Locating a crystal with a specified surface energy among films that contain cadmium

To find a crystal among 13 films that contain cadmium with a surface energy of 0.313 J/m², within 0.020 J/m², the candidates were calculated one by one with r2SCAN, using VASP. Before the search, the mean nearest-neighbour distance of every candidate was available from earlier work, and these values were tabulated as follows.

| candidate | crystal structure | film | mean nearest-neighbour distance (Å) |
|---|---|---|---|
| Li2CdGe(110) | Heusler | 4.5 Å | 2.79 |
| Zn2CdSe3(11-20) | P3m1 | 8.2 Å | 2.44 |
| MgZn2CdS4(010) | Cm | 9.8 Å | 2.34 |
| Zn2CdO3(110) | I4/mmm | 4.5 Å | 2.12 |
| BaCd2P2(10-11) | P-3m1 | 3.4 Å | 2.70 |
| MgCdAsCl(11-20) | P3m1 | 6.6 Å | 2.49 |
| CdP2(010) | Pna2_1 | 11.0 Å | 2.31 |
| Cd3Se2S(010) | Cmc2_1 | 3.7 Å | 2.51 |
| CdGeO3(11-20) | R-3c | 7.9 Å | 1.93 |
| ZnCdO2(11-20) | P3m1 | 6.8 Å | 1.97 |
| CdSiTeC(11-20) | R3m | 3.9 Å | 2.03 |
| ZnCd2SeS2(100) | I-4m2 | 6.1 Å | 2.43 |
| Cd3TeSe2(110) | Cmc2_1 | 8.7 Å | 2.63 |

In selecting candidates, I relied on the trend found earlier for films that contain cadmium: those with a larger mean nearest-neighbour distance mostly showed a lower surface energy.

1. First, Cd3TeSe2(110) was calculated, with a result of 0.274 J/m².
2. As the result lay below the target, Cd3Se2S(010) was taken next for its smaller mean nearest-neighbour distance of 2.51 Å, and it gave 0.301 J/m².

This crystal therefore matched the target of 0.313 J/m², and the search was complete after two runs.